### A search among crystals of space group Pnma that contain silicon for a crystal with a given transverse speed of sound

This protocol describes a search through 11 crystals of space group Pnma that contain silicon for a transverse speed of sound of 2.852 km/s, within 0.080 km/s. The candidates are calculated one by one with UPET at the PET-OMAD-S level.

Each candidate is listed below with its mean atomic mass, which is known in advance.

```
candidate  mean atomic mass (u)
Sr2Si                     67.78
TiSi                      37.98
Ca2Si                     36.08
HfFeSi                    87.47
Ba2Si                    100.92
TiNiSi                    44.88
HfRuSi                   102.55
ZrPdSi                    75.24
TaPtSi                   134.71
TiPtSi                    90.34
HfPtSi                   133.89
```

The choice is guided by earlier results for crystals of space group Pnma that contain silicon. In those, crystals with a higher mean atomic mass mostly show a lower transverse speed of sound. The first calculation, for TiSi, gives 4.717 km/s. The value exceeds the target. A candidate with a higher mean atomic mass is HfRuSi (102.55 u), and its result is 2.828 km/s. That meets the target of 2.852 km/s, so the search stops with this crystal.